Matching a required effective electron mass within a set of crystals that contain aluminium

Using VASP at the rSCAN level, I search 15 crystals that contain aluminium for an effective electron mass of 0.463 mₑ, with a tolerance of 0.030 mₑ, calculating one candidate at a time. The geometries come from an earlier relaxation with PBEsol, not from the method used for the properties. From earlier calculations, I have the following values of band gap for the candidates.

| candidate | band gap (eV) |
|---|---|
| YAlO3 (R32) | 4.921 |
| AlGa2In3N6 (P31m) | 0.964 |
| AlGaIn2O6 (P-6m2) | 2.450 |
| Al2GaAsP2 (P3m1) | 1.508 |
| Sc2AlInN4 (P4/mmm) | 1.251 |
| Mg2Sc2AlGaO8 (Pm) | 4.327 |
| LaAlO3 (cubic perovskite) | 4.039 |
| Al8Sb4As3P (R3m) | 0.827 |
| ScAl2BiO6 (P-3m1) | 2.368 |
| Al2GaIn3N6 (P31m) | 1.193 |
| Al2Ga3As5 (Imm2) | 1.479 |
| Al2InAsP2 (P3m1) | 1.049 |
| YScAl2O6 (R3) | 5.145 |
| ScAl3O6 (R3) | 5.751 |
| Al2Ga3Sb5 (Imm2) | 0.824 |

Earlier results for crystals that contain aluminium show that those with a larger band gap mostly have a larger effective electron mass. I use this trend to guide the choice of the next candidate.

The first candidate is Al2Ga3Sb5, for which I obtain 0.134 mₑ.

The result falls short of the target. I therefore choose Al2GaAsP2, whose band gap is larger at 1.508 eV, and obtain 0.339 mₑ.

Since the value is too low, the next candidate should have a larger band gap. I take ScAl2BiO6 (2.368 eV), which yields 0.458 mₑ.

The value agrees with 0.463 mₑ within the tolerance, so this crystal is the answer to the search.